Shear modulus across crystals that contain carbon and the search for a target value

Using PET-OMAD-S in UPET, the shear modulus of 12 crystals that contain carbon is calculated one at a time until one comes to 58 GPa, within 4 GPa. The table below lists the formation energy for each candidate, taken from earlier calculations.

| candidate | formation energy (eV/atom) |
|---|---|
| Ta2GeC (Immm) | -0.1656 |
| SiGe5C4 (Cm) | 0.7438 |
| Si9GeC2 (Pm) | 0.1393 |
| Nb5C2N3 (Immm) | -0.9870 |
| Hf4C3N (Cmmm) | -1.3080 |
| Mo3P2C (R32) | -0.4109 |
| Ta2Nb3C5 (Amm2) | -0.2549 |
| Ti2Nb2C3N (I4/mmm) | -1.0100 |
| NbC (WC type) | -0.2527 |
| NbC (zinc blende) | 0.0370 |
| Ta2NbV3C6 (P-6) | -0.0731 |
| TiTa5Si3C3 (Cm) | -0.4650 |

What helps here is that, for crystals that contain carbon, earlier results show a higher formation energy mostly going with a lower shear modulus. I picked candidates on that basis.

I started with Mo3P2C, which gave 134 GPa. The result lies above the target. The next candidate was SiGe5C4, with a higher formation energy of 0.7438 eV/atom, and it gave 60 GPa. Since that is close enough to 58 GPa, this crystal is the one the search was meant to find, and the search ends after two runs.